I wanted the share of Sr replaced by Mg at which SrO (rock salt) has a longitudinal speed of sound of 7.0 km/s, to within 0.1 km/s. To find it, I ran PBE+D3(BJ) in VASP 6.6.1. I have 0, 25, 50 and 75 % to choose from when setting up runs, and nothing in between.

First run: 75 %, result 8.0 km/s. The next run uses 50 % and gives 7.0 km/s. I chose it because the first run, made at the extreme setting, gave a result that was too high, so only settings on one side were left. That is within the tolerance, so the search ends here.